Bi3AsO7 (P-1): steering its in-plane stress with the biaxial strain in the (001) plane

For Bi3AsO7 (P-1), the goal is an in-plane stress of -1.17 GPa, with a tolerance of 0.10 GPa. The setting to vary is the biaxial strain in the (001) plane, and each run is a SevenNet-l3i5 calculation in SevenNet 0.13.0. The available runs cover -1, -0.5, +0.5 and +1 % and nothing in between.

The search opens at -1 %, where the result is -1.43 GPa. The value so far is too low. Since more stretching needs more tensile stress, the next setting to try is +0.5 %, which gives 0.67 GPa. Since the target falls between the values at -1 % and +0.5 %, we try -0.5 %, which sits between them, and get -0.70 GPa. No setting reaches the target of -1.17 GPa. It lies between the results for the neighbouring settings -1 % and -0.5 %, but neither is within the tolerance. The closer of the two is -1 %, with -1.43 GPa, and a straight line between the two results meets the target at about -0.82 %.